This section describes a search for the biaxial strain in the (100) plane that brings the electronic permittivity of BiSBr (Pnma) to 8.86, within a tolerance of 0.03. All runs used PBE+D3(BJ) in VASP. The setting can take only the values -4.5, -3, -1.5 and 0 %, and no other values were available for the calculations.

At -3 %, the first calculation yields 9.06. This lies above the target. To learn in which direction the value changes, a second run was made at -4.5 %, giving 9.29.

Fitting a straight line to the last two points gives an estimate of about -1.7 %. The next run is at the nearest available setting, -1.5 %, and gives 8.86. The result falls within the tolerance, which completes the search after three runs.